## Control of the mean nearest-neighbour distance of GaIn2Sb2As (P3m1) by pressure

This search seeks the pressure at which the mean nearest-neighbour distance of GaIn2Sb2As (P3m1) equals 2.67 Å within 0.01 Å, computed with PBE in the unnamed code. The accessible settings are restricted to 0, 1.5, 3, 4.5 and 6 GPa.

The run at 0 GPa returns 2.69 Å. The current value is too high, and pressure usually brings the atoms closer together. The search therefore moves to 3 GPa, with 2.64 Å. The linear estimate is about 1.2 GPa. Its nearest available setting, 1.5 GPa, returns 2.67 Å. With this result within tolerance, the search for 2.67 Å ends.